The task: among 12 crystals that contain gallium, find one with a band gap of 0.713 eV, within 0.070 eV. Each candidate is calculated in turn with revPBE+D3(BJ) in Quantum ESPRESSO.

Earlier calculations give the mean nearest-neighbour distance of each candidate. The table lists them.

| candidate | structure | mean nearest-neighbour distance (Å) |
|---|---|---|
| Ga3AsN4 | P3m1 | 1.9624 |
| Ga4PN3 | P-43m | 2.0383 |
| GaB3P4 | P-43m | 2.0231 |
| GaInN2 | P3m1 | 1.9977 |
| Ga2Au | antifluorite | 2.6347 |
| Ga3InN4 | P3m1 | 1.9679 |
| GaInAs2 | P3m1 | 2.5019 |
| GaInP2 | P3m1 | 2.3967 |
| Al3GaP4 | P-43m | 2.3420 |
| GaAlN2 | P3m1 | 1.8997 |
| Al2GaP2N | P3m1 | 2.1238 |
| GaInSb2 | P3m1 | 2.6920 |

We can use a trend here. Earlier results for crystals that contain gallium show that the band gap is mostly smaller where the mean nearest-neighbour distance is larger. This points to the next candidate.

Candidate one is GaB3P4. Its calculated band gap is 0.305 eV. This falls short. A smaller mean nearest-neighbour distance should help, so GaAlN2 is tried. Its mean nearest-neighbour distance is 1.8997 Å, its result 3.014 eV. The linear estimate is a mean nearest-neighbour distance of about 2.0045 Å. Nearest among the rest is GaInN2, with 1.9977 Å. Its result is 0.393 eV. Draw a straight line through the last two results. It reaches the target near a mean nearest-neighbour distance of 1.9857 Å. The closest remaining candidate is Ga3InN4 (1.9679 Å), which gives 0.759 eV. It meets the tolerance. This crystal is the answer, found after four runs.